## Identifying a crystal with a specified electron affinity among films that contain selenium

The electron affinity of 8 films that contain selenium is calculated one candidate after another with PBEsol+D3(BJ) in VASP 6.6.1, until one is within 0.1 eV of 3.3 eV. The crystal structures had been relaxed with PBE before these calculations.

From earlier calculations, the band gap of each candidate is known. The values are given in the following table.

| candidate | crystal structure | film | band gap (eV) |
|---|---|---|---|
| MgHg2Te2Se(100) | I-4m2 | 6.9 Å | 0.810 |
| MgZnSe2(11-20) | P3m1 | 8.3 Å | 2.292 |
| Cd2SeS(11-20) | P3m1 | 8.6 Å | 1.641 |
| Ca2TeSe(11-20) | R-3m | 8.7 Å | 1.807 |
| Hg5Te3Se2(11-20) | R3m | 9.2 Å | 0.628 |
| Zn2SeS(10-10) | P6_3mc | 10.3 Å | 1.517 |
| Ga2SeS2(100) | Imm2 | 3.7 Å | 2.432 |
| Mg6Te2SeS3(10-10) | P31m | 6.4 Å | 2.599 |

For films that contain selenium, earlier results indicate that the electron affinity is mostly smaller when the band gap is larger. This rule guided the next choice.

The first candidate is MgZnSe2(11-20), with an electron affinity of 3.8 eV. The value exceeds the target. Next is Mg6Te2SeS3(10-10), whose band gap is larger, at 2.599 eV. The result is 3.3 eV. This is the crystal being searched for, and the search ends after two runs.